# A target maximum zone-centre phonon frequency without LO shift among crystals that contain magnesium

Among 14 crystals that contain magnesium, the aim is to find one with a maximum zone-centre phonon frequency without LO shift of 538.6 cm⁻¹, within 30.0 cm⁻¹, calculating one candidate at a time with LDA in VASP. The table below lists the bulk modulus of each candidate, taken from earlier calculations.

| candidate | structure | bulk modulus (GPa) |
|---|---|---|
| Mg2CdHg2Te5 | I-4m2 | 43.04 |
| Mg2AsI | P3m1 | 27.55 |
| MgO | rock salt | 175.28 |
| Mg2VO4 | spinel | 180.30 |
| MgCdSeS | R3m | 59.28 |
| Mg2CdHg2S5 | I-4m2 | 64.49 |
| MgB2 | P6/mmm | 161.36 |
| MgSiO3 | C2/m | 152.43 |
| MgTiB4 | P6/mmm | 202.70 |
| MgO | zinc blende | 131.91 |
| Na2MgHg | P6_3/mmc | 26.05 |
| Mg2ZrSnO6 | P4/mmm | 177.62 |
| MgS | wurtzite | 61.88 |
| Mg2ZnCdO4 | P3m1 | 135.54 |

For crystals that contain magnesium, earlier results indicate that a higher bulk modulus usually comes with a higher maximum zone-centre phonon frequency without LO shift. The search uses this as a guide.

First, Mg2ZrSnO6 is calculated, giving a maximum zone-centre phonon frequency without LO shift of 902.4 cm⁻¹.

Next comes MgS, chosen for its lower bulk modulus of 61.88 GPa because the last result was too high, and it yields 349.3 cm⁻¹.

To bring the value up, the next candidate is Mg2ZnCdO4, whose bulk modulus is higher at 135.54 GPa. The result is 647.1 cm⁻¹.

The result is too high, so the next candidate should have a lower bulk modulus: MgO (zinc blende), at 131.91 GPa, which gives 522.2 cm⁻¹.

With this result inside the tolerance, the search among crystals ends after four runs.